This section searches 8 films that contain lithium for an electron affinity of 2.783 eV, with a tolerance of 0.090 eV. The electron affinity of each candidate is computed in turn with Quantum ESPRESSO at the LDA level.

Values of the mean nearest-neighbour distance from earlier calculations are available for the candidates and are summarised below.

```
candidate        crystal structure   film  mean nearest-neighbour distance (Å)
Li3Zn2SbO6(010)               C2/m  4.5 Å                               1.9256
LiZnSb(11-20)               P6_3mc  4.3 Å                               2.5757
Li2HfO3(100)                  C2/m  4.7 Å                               2.0656
LiGaO2(11-20)                 R-3m  8.7 Å                               1.9203
LiNbO3(0001)                   R-3  4.6 Å                               1.8890
LiTaO3(11-20)                  R3c  7.6 Å                               1.8878
LiF(001)                 rock salt  5.9 Å                               1.9331
LiAsO3(11-20)                  R-3  4.8 Å                               1.7591
```

The choice was guided by earlier results for films that contain lithium, in which a larger mean nearest-neighbour distance mostly comes with a smaller electron affinity.

For the first candidate, LiTaO3(11-20), the result is 4.199 eV. Since the value is too high, the next candidate should have a larger mean nearest-neighbour distance. Li2HfO3(100) (2.0656 Å) is chosen and gives 1.952 eV. A straight line through the last two results puts the target at a mean nearest-neighbour distance of about 1.9998 Å. Of the crystals left, LiF(001) comes nearest, at 1.9331 Å, and gives 0.869 eV. The value for LiF(001) is further from the target than expected from its mean nearest-neighbour distance, which shows that mean nearest-neighbour distance is not all that counts. Because the result is too low, LiNbO3(0001) is calculated next, as its mean nearest-neighbour distance of 1.8890 Å is smaller. It gives 2.840 eV. The result matches the target of 2.783 eV, so this is the crystal sought. The search took four runs.